We want to find the pressure at which WMoO6 (P4/nmm) has a lattice parameter a of 5.1967 Å, give or take 0.0030 Å. To do so, we run calculations with PET-MAD-S 1.6 in UPET 0.3.1. It helps to keep in mind that the calculations cover just 0, 2.5, 5 and 10 GPa, and nothing beyond these settings.

A first calculation at 0 GPa yields 5.2655 Å. It is known that pressure usually shortens the lattice parameters. Because the result obtained so far is too high, the next run uses 5 GPa, and it yields 5.2320 Å.

If the result changed in a straight line, the target would lie at about 10.3 GPa. The run at 10 GPa, the nearest available setting, gives 5.1977 Å. This result is within the tolerance, which brings the search to an end.

For reference, all the runs mentioned so far are collected here in the order they were made.

| pressure (GPa) | a (Å) |
|---|---|
| 0 | 5.2655 |
| 5 | 5.2320 |
| 10 | 5.1977 |